Search over pressure for a wanted density of In12CuAg2Au (Pmm2)

For In12CuAg2Au (Pmm2), the pressure was sought at which the density equals 8.07 g/cm³, within 0.01 g/cm³. The answer was obtained from PBEsol calculations in VASP. Only 0, 0.5, 1 and 2 GPa are available as settings for these runs.

The search was started at 2 GPa, where 8.37 g/cm³ was obtained. It is known that pressure raises the density. With the current value too high, the search was therefore moved to 0.5 GPa, where 8.15 g/cm³ was found. The last two runs, joined by a straight line, reach the target at about -0.05 GPa. The run at 0 GPa, the nearest available setting, gave 8.08 g/cm³. With this result the target of 8.07 g/cm³ is reached within the tolerance, and the search was ended after three runs.

Below, each of the runs is listed in the order in which it was done.

| pressure (GPa) | density (g/cm³) |
|---|---|
| 2 | 8.37 |
| 0.5 | 8.15 |
| 0 | 8.08 |